This entry records a search among 14 crystals of two elements for one with a Debye temperature of 496 K, within 20 K. Candidates are calculated one after another with r2SCAN+D3(BJ), using VASP. For each candidate, the mean atomic mass is known in advance:

```
candidate           mean atomic mass (u)
CaH2 (fluorite)                       14
SnC (zinc blende)                     65
CuTe (rock salt)                      96
BAs (zinc blende)                     43
GaSb (zinc blende)                    96
SrH2 (fluorite)                       30
AlAs (Pa-3)                           51
SrO (rock salt)                       52
InAs (zinc blende)                    95
LuIn3 (Cu3Au type)                   130
GaAs (zinc blende)                    72
BiSb7 (R3m)                          133
AlAs (zinc blende)                    51
TiS2 (Pa-3)                           37
```

Earlier results for crystals of two elements show that those with a higher mean atomic mass mostly have a lower Debye temperature, which guides the choice of candidate. The search starts with BAs, which gives 706 K. As the result is too high, the search moves to a higher mean atomic mass, choosing InAs (95 u). This gives 249 K. On a linear estimate, the target corresponds to a mean atomic mass near 67 u. Among the remaining crystals SnC is closest, at 65 u, and its result is 483 K. The search is complete after three runs, as this is the crystal sought.